## Matching a target volume per atom in LiNbO3 (R3c) by varying the biaxial strain in the (0001) plane

The question here is at which biaxial strain in the (0001) plane the volume per atom of LiNbO3 (R3c) reaches 10.38 Å³, within 0.04 Å³. We answer it with LDA calculations in VASP 6.6.1. The calculations are restricted to the following settings: -3, -1.5, 0, +1.5 and +3 %.

At 0 %, the starting point, the result is 10.17 Å³.

Because stretching a crystal usually gives it more volume, a result that is too low tells us which side of the range to try next. We therefore choose +3 % and obtain 10.59 Å³.

From a straight line through the latest two values, the target falls at roughly +1.5 %. Running the nearest setting, +1.5 %, gives 10.38 Å³.

The result is close enough to the target of 10.38 Å³, and the search stops after three runs.